Among 10 crystals of space group Pm-3m, the aim was to find one with a heat capacity at 300 K of 26.62 J/(K·mol of atoms), within 0.20 J/(K·mol of atoms). Each candidate was calculated separately with PBEsol in VASP.

Earlier calculations had given the volume per atom for each candidate, as shown in the following table.

```
candidate	volume per atom (Å³)
TaO	12.29
CaPb3F8	16.09
SrPb3Se4	28.86
BaSr3Te4	37.75
Zr3TiN4	11.29
KNa3I4	35.73
Rb4ICl3	39.21
KNa3Cl4	24.52
KNa3Br4	28.71
Sr3CaF8	15.31
```

Since earlier results for crystals of space group Pm-3m mostly paired a larger volume per atom with a higher heat capacity at 300 K, this was used to decide which candidate to try. The first candidate was BaSr3Te4, with a calculated heat capacity at 300 K of 25.01 J/(K·mol of atoms). This was too low, so a crystal with a larger volume per atom was chosen next: Rb4ICl3, whose volume per atom was 39.21 Å³. It gave 26.57 J/(K·mol of atoms). This matched the target of 26.62 J/(K·mol of atoms), and the search was stopped.